Finding the pressure that gives MgO (rock salt) a chosen density

At which pressure does the density of MgO (rock salt) come to 3.646 g/cm³, within 0.010 g/cm³? The following runs with PET-OMat-S+D3(BJ) in UPET 0.3.1 settle this. Only the settings 0, 3, 6 and 9 GPa can be used for runs.

Our first setting is 0 GPa. The result is 3.584 g/cm³.

The next run uses 6 GPa. It was chosen because the value so far is too low and because pressure raises the density. The result is 3.718 g/cm³.

From a straight line through the last two points, the target should lie near 2.8 GPa. The nearest setting we can use is 3 GPa, and it gives 3.652 g/cm³.

The result is within the tolerance, which ends the search.

The following table gives each run from the steps above, in the order in which they were made.

```json
[
  {"pressure (GPa)": 0, "density (g/cm³)": 3.584},
  {"pressure (GPa)": 6, "density (g/cm³)": 3.718},
  {"pressure (GPa)": 3, "density (g/cm³)": 3.652}
]
```